## Which crystal to pick among crystals that contain aluminium for a target formation energy

Which of 9 crystals that contain aluminium has a formation energy of −2.5545 eV/atom, within 0.0500 eV/atom? The formation energy was calculated with PBEsol in VASP, one candidate at a time.

Earlier calculations give the following values of volume per atom for the candidates.

```
candidate    structure  volume per atom (Å³)
YSc3AlInAs6       Pmm2                  21.0
TiNbAl5Cu       P4/mmm                  15.3
AlRu7            P-6m2                  13.4
LuAlGa2S6           R3                  19.1
Al5As3P2         I-4m2                  21.9
GaAlSb2          P-4m2                  29.0
Sc2AlInN4         P4mm                  11.0
Al3InP2O10          P1                  10.3
Al4Sb3As         P-43m                  27.6
```

For crystals that contain aluminium, previous calculations suggest a simple rule: where the volume per atom is larger, the formation energy is mostly higher. The next candidate is picked accordingly.

A first calculation for Sc2AlInN4 yields a formation energy of −1.2361 eV/atom. Too high, so we looked for a smaller volume per atom. The choice is Al3InP2O10, whose volume per atom is 10.3 Å³, and the result is −2.5513 eV/atom. This crystal is the one we were looking for, so the search stops here.